For ZrO2 (P2_1/c), runs with r2SCAN in VASP search for the strain along [001] under uniaxial stress that brings the density to 5.89 g/cm³, within 0.01 g/cm³. Sampling is restricted to -4.5, -3, -1.5 and 0 %, with nothing in between.

A first calculation at 0 % returns 5.77 g/cm³. Next is -3 %, chosen because stretching a crystal usually lowers its density and the value so far is too low. It gives 5.89 g/cm³. The target of 5.89 g/cm³ is met within the tolerance, and the search is complete after two runs.